## Searching among crystals of three elements for a set value of mean nearest-neighbour distance

This search covers 12 crystals of three elements. The target is a mean nearest-neighbour distance of 2.600 Å, within 0.030 Å. PBE+D3(BJ) calculations in CP2K are run for one candidate at a time.

The following table gives the mean atomic mass of all candidates. These values were available before the search.

| candidate | structure | mean atomic mass (u) |
|---|---|---|
| Si3Ge5Sn4 | Cm | 76.9 |
| In2AsP | Cm | 83.9 |
| Cd3SeS2 | Cm | 80.1 |
| GaInP2 | R3m | 61.6 |
| CsMgCl3 | P6_3/mmc | 52.7 |
| AlBN2 | P-4m2 | 16.5 |
| Al2PN | R3m | 24.7 |
| NaHgAs | P4/nmm | 99.5 |
| ZnSn5O6 | Pmm2 | 62.9 |
| Bi4Se3O3 | C2 | 112.1 |
| Si3GeC2 | P3m1 | 30.2 |
| LiZnAs | half-Heusler | 49.1 |

Earlier results indicate a rule for crystals of three elements. Those with a higher mean atomic mass mostly show a larger mean nearest-neighbour distance. The search relies on this rule. The first candidate is Al2PN. Its mean nearest-neighbour distance comes out as 2.024 Å. The value is below the target. The next candidate needs a higher mean atomic mass. Si3Ge5Sn4 has 76.9 u and gives 2.483 Å. From a linear estimate through the last two points, the target lies at a mean atomic mass of about 90.2 u. In2AsP, at 83.9 u, comes closest and returns 2.583 Å. This is the crystal that was looked for. No further candidates need to be checked.